Among 12 crystals that contain phosphorus, we are looking for one with an effective hole mass of 1.33 mₑ, within 0.05 mₑ. We compute the effective hole mass for one crystal after another, using r2SCAN+D3(BJ) in GPAW.

Earlier calculations give us the minimum direct gap of every candidate, as listed here:

| candidate | structure | minimum direct gap (eV) |
|---|---|---|
| ZnPS3 | C2/m | 2.82 |
| AlB3PN3 | P3m1 | 0.96 |
| B3AsP2 | I-4m2 | 1.24 |
| AsPO4 | Pnma | 5.51 |
| PBr2 | P-1 | 2.28 |
| AlB3P4 | Cm | 1.02 |
| AlIn3P4 | Cm | 1.64 |
| SiP2 | Pbam | 1.33 |
| Ga4As3P | Cm | 1.24 |
| PCl2 | P-1 | 2.76 |
| CaZn2P2 | P-3m1 | 1.49 |
| Zn2PI | P3m1 | 1.26 |

Among crystals that contain phosphorus, earlier results show that a larger minimum direct gap mostly comes with a larger effective hole mass. This guides which candidate we try next.

1. First up is Zn2PI, with an effective hole mass of 0.28 mₑ.
2. As the result falls short of the target, PCl2, with a larger minimum direct gap of 2.76 eV, is calculated next and gives 1.33 mₑ.

That settles it: this is the crystal we were looking for, found after two runs.